Target mean nearest-neighbour distance of BaSrZr2O6 (Fm-3m) and the biaxial strain in the (001) plane that yields it

Using VASP 6.6.1 with LDA, we locate the biaxial strain in the (001) plane at which BaSrZr2O6 (Fm-3m) reaches a mean nearest-neighbour distance of 2.2387 Å to within 0.0020 Å. The available settings are limited to -2.4, -1.6, -0.8 and 0 %.

We start at −2.4 % and obtain 2.1988 Å. The current value is too low. Since stretching a crystal usually moves its atoms apart, the next run uses −0.8 % and gives 2.2246 Å.

The last two runs define a straight line that meets the target at about +0.07 %. We therefore calculate at 0 %, the nearest option, which gives 2.2376 Å. This satisfies the tolerance, and the search concludes.